## Finding the number of layers that gives CuI (P4/nmm) a target ionisation energy

For CuI (P4/nmm), the number of layers is changed until the ionisation energy comes to 4.670 eV, within 0.006 eV. Method: PBEsol+D3(BJ). Program: Quantum ESPRESSO. Relaxation of the structures was done earlier, with r2SCAN+D3(BJ). Runs are available only at 1, 2, 3 and 5 layers.

The search starts at 3 layers. The result is 4.639 eV.

Too low. A second run at 2 layers shows which way to go. It gives 4.673 eV.

This meets the target of 4.670 eV. No further runs.